**Share of Zn replaced by Mg as a route to a target volume per atom in ZnSe (wurtzite)**

At which share of Zn replaced by Mg does the volume per atom of ZnSe (wurtzite) reach 26.831 Å³, within 0.200 Å³? Calculations with PBE in GPAW answer this. Runs could be performed at 0, 25, 50, 75 and 100 % and at no other settings.

At 25 %, the first run yields 24.376 Å³.

This is too low, and one run does not show which way to go, so a second run is made at 75 %. It gives 26.048 Å³.

On a straight line through the two latest results, the target falls at about 98 %, and the run at 100 %, the nearest available setting, gives 26.883 Å³.

Since this is within the tolerance of the target value, the search was complete after three runs.